**Screening crystals of space group P-43m by band gap**

Which of 13 crystals of space group P-43m reaches a band gap of 1.174 eV, within 0.090 eV, is settled by calculation. With r2SCAN in the unnamed plane-wave code, the candidates are treated one at a time. The mean atomic mass is already known for all candidates. It is listed in the following table.

```
candidate,mean atomic mass (u)
CdHg3Te4,153.07
Ge3Sn5,101.43
V4Fe4Bi3As,94.08
Y4Sb2Se3,92.90
CsK3Na4Se4,54.84
AlIn3Sb4,107.31
ScAl3N4,22.74
B4AsN3,20.02
Cd4Te3Se,113.93
ZnHg3Te4,147.19
LuY3Ni4Sb4,96.96
Mn4Al4CoNi3Si4,42.19
Zr3TiCo4Sb4,87.03
```

The choice is guided by what earlier results show for crystals of space group P-43m: a higher mean atomic mass usually comes with a smaller band gap. Starting with Ge3Sn5, we find a band gap of 0.000 eV. Since the value is too low, the next candidate is CsK3Na4Se4, with a lower mean atomic mass of 54.84 u. Its result is 2.262 eV. By a linear estimate the target should lie at a mean atomic mass of about 77.25 u. No remaining candidate is closer than Zr3TiCo4Sb4, at 87.03 u, and its result is 1.134 eV. This crystal is therefore the one we were looking for.